ReSeS (P6_3mc) with the pressure varied to match a required lattice parameter a

We wanted to find the pressure at which the lattice parameter a of ReSeS (P6_3mc) came to 3.1340 Å, within 0.0020 Å, and answered this with rev-vdW-DF2 calculations in Quantum ESPRESSO. Calculations were limited to the settings 0, 1, 2, 3 and 4 GPa.

The search started with a run at 0 GPa, which gave 3.1561 Å.

Given a value that was too high, and given that pressure usually shortens the lattice parameters, the search moved to 1 GPa. The calculation returned 3.1442 Å.

According to a straight line through the two latest points, the target lay near 1.9 GPa. A run at 2 GPa, as close to this as possible, gave 3.1331 Å.

With the result inside the tolerance around the target of 3.1340 Å, the search finished after three runs.